Task: find the biaxial strain in the (0001) plane at which Al5InN6 (P3m1) has a minimum direct gap of 1.243 eV, give or take 0.020 eV. Each run uses PBEsol in VASP. We can only run the calculations at -3, -2, -1 and 0 %.

We start at -3 %. The result is 1.119 eV.

Starting at an extreme setting gave a value that was too low. Only one direction is now open. The next run uses -2 % and returns 1.238 eV.

The target is met, so the search finishes.